The question here is which of 10 films that contain silicon has a minimum direct gap of 4.72 eV, within 0.10 eV. The minimum direct gap is calculated one candidate at a time with r2SCAN in the unnamed code.

From previous calculations, the mean nearest-neighbour distance is known for all of the candidates. These values are collected in the table.

| candidate | crystal structure | film | mean nearest-neighbour distance (Å) |
|---|---|---|---|
| Si7C(010) | Cm | 3.6 Å | 2.030 |
| SiGeO4(100) | C2/m | 4.4 Å | 1.763 |
| Si4GeC(110) | P-1 | 13.8 Å | 2.013 |
| Ag2SiTe3(010) | Cmc2_1 | 7.6 Å | 2.558 |
| SiO2(110) | rutile | 15.0 Å | 1.734 |
| Al2SiGeO7(010) | Cm | 3.9 Å | 1.745 |
| AlSiP3(001) | Pnma | 6.1 Å | 2.267 |
| Y2Sc2Si3(11-20) | P-6m2 | 4.7 Å | 2.697 |
| Si2GeC(11-20) | P3m1 | 8.6 Å | 2.048 |
| KAgSiO3(001) | C2/c | 10.0 Å | 1.862 |

Earlier results for films that contain silicon show that those with a larger mean nearest-neighbour distance mostly have a lower value of the minimum direct gap. This was used to guide the choice of candidates.

1. The first calculation is for Y2Sc2Si3(11-20) and gives 0.21 eV.
2. Since the result is below the target, a crystal with a smaller mean nearest-neighbour distance is chosen next. This is Al2SiGeO7(010), whose mean nearest-neighbour distance is 1.745 Å, and it gives 1.85 eV.
3. This is too low, so the next candidate has a smaller mean nearest-neighbour distance: SiO2(110), with 1.734 Å. It gives 4.78 eV.

Since this lies within the tolerance, this crystal is the one being searched for.